MnRh (CsCl type): determination of the thickness of a film with (110) faces required for a specified work function

The task is to find the thickness of a film with (110) faces at which the work function of MnRh (CsCl type) reaches 4.631 eV, to within 0.006 eV. Calculations with PBEsol in VASP are used to answer it. For this study, calculations are possible at 6.3, 8.5, 10.6 and 12.7 Å and at no other setting.

We began at 6.3 Å, which gives 4.706 eV. Because the first setting was at the edge of the range and its value was too high, the remaining settings all lie in one direction. 10.6 Å follows and returns 4.633 eV. The value falls within tolerance, which concludes the search after two runs.